Target: a maximum gap near the Fermi level of 0.65 eV for Si5SnC6 (Cm), within 0.06 eV. The setting to vary is the share of C replaced by B. All runs use PBEsol in GPAW 26.7.0. The search is limited to 0, 5.56, 8.33 and 16.67 %. Runs cannot be made at any other setting.

The first run is at 5.56 %. It gives 1.71 eV.

The value is above the target. One run does not show which way to go. So a second run is made at 0 %, giving 1.91 eV.

The target lies the other way. The next setting is 8.33 %. It yields 1.56 eV.

The last step closed part of the gap. Going further, to 16.67 %, gives 0.67 eV.

This is within the tolerance. The search ends.

The following table gathers every run from the text. Each appears in the order it was made.

| share replaced (%) | max. gap near the Fermi level (eV) |
|---|---|
| 5.56 | 1.71 |
| 0 | 1.91 |
| 8.33 | 1.56 |
| 16.67 | 0.67 |